Take CoPtO2 (R-3m). We change its pressure until the lattice parameter a is 2.8074 Å, within 0.0030 Å. The calculations are r2SCAN, done in GPAW. Nothing between the listed points is computed. The available settings are 0, 5, 10 and 15 GPa.

The search begins at 0 GPa, which gives 2.8301 Å. Right now we are too high. From physics, pressure usually shortens the lattice parameters. So the next run should use 10 GPa. That run gives 2.7882 Å.

Draw a straight line through the last two runs. It hits the target at about 5.4 GPa. The nearest setting we can use is 5 GPa, and it gives 2.8082 Å. This meets the target 2.8074 Å within the tolerance. No more runs are needed.